**Finding the biaxial strain in the (0001) plane that gives La2O3 (P-3m1) a chosen band gap**

The biaxial strain in the (0001) plane is adjusted until the band gap of La2O3 (P-3m1) lies within 0.010 eV of 3.762 eV. Each run uses PBE as implemented in VASP. The available runs cover the settings 0, +1, +2 and +3 %. No other setting can be run.

Starting at 0 %, the calculation returns 3.854 eV. The first run was made at an extreme setting. Its result was too high. This left only the settings on one side as candidates. The next choice was +2 %, which gave 3.666 eV. A linear estimate puts the target at roughly +1.0 %. The nearest setting, +1 %, gives 3.764 eV. The target was 3.762 eV, and this result lies within the tolerance. The search therefore ends.